Task: find the pressure that brings the lattice parameter c of Bi3As5 (R3m) to 10.362 Å. The result may deviate by 0.020 Å. We compute with PBEsol in VASP. We can run the calculation at 0, 1, 2 and 3 GPa, and at no other setting.

We start at 0 GPa. The result is 10.722 Å. The value so far is too high. We know that pressure usually shortens the lattice parameters. The next setting is therefore 1 GPa. It gives 10.586 Å. A linear estimate puts the target at about 2.6 GPa. The closest setting we can use is 3 GPa. This yields 10.366 Å. This is close enough. The search is complete after three runs.